**Search over pressure for a target mean nearest-neighbour distance in TiO2 (Fd-3m)**

Using LAMMPS with Buckingham, we locate the pressure at which TiO2 (Fd-3m) reaches a mean nearest-neighbour distance of 1.8082 Å to within 0.0020 Å. The available settings are limited to 0, 1.5, 3 and 4.5 GPa.

The first run, at 1.5 GPa, gives 1.8272 Å. The current value is too high. Since pressure usually brings the atoms closer together, the next run uses 4.5 GPa and gives 1.8080 Å. The result meets the target of 1.8082 Å within the tolerance, so the search stops after two runs. Interpolation between the runs gives about 4.47 GPa as the setting for exactly 1.8082 Å.